The question was which of 8 crystals that contain selenium had an effective electron mass of 0.266 mₑ, within 0.030 mₑ. It was answered by PBE calculations in Quantum ESPRESSO, one candidate after another. The crystal structures had been relaxed with PBEsol before these calculations. Before the search, the minimum direct gap of each candidate was already known from earlier calculations:

| candidate | structure | minimum direct gap (eV) |
|---|---|---|
| MgZn4Se5 | R3m | 1.451 |
| ZnCd3Se2S2 | Pm | 0.874 |
| Cd2SeS | P3m1 | 0.746 |
| CdPb3Se4 | R-3m | 0.417 |
| Rb4TiSe4 | P-43m | 2.292 |
| La8Se3S3N4 | Pm | 1.551 |
| Zn4SeS3 | Pm | 1.875 |
| Bi2SeCl2O | P-4m2 | 1.444 |

For crystals that contain selenium, earlier results indicated that the effective electron mass is mostly larger where the minimum direct gap is larger. This was used to pick candidates.

1. La8Se3S3N4 was taken as the first candidate. Its effective electron mass was 0.877 mₑ.
2. The value exceeded the target, so the search moved to a smaller minimum direct gap, taking ZnCd3Se2S2 (0.874 eV). It gave 0.097 mₑ.
3. The result was below the target, and the next candidate was chosen with a larger minimum direct gap. This was Bi2SeCl2O (1.444 eV), which gave 0.286 mₑ.

This was the crystal that had been looked for, and the search ended after three runs.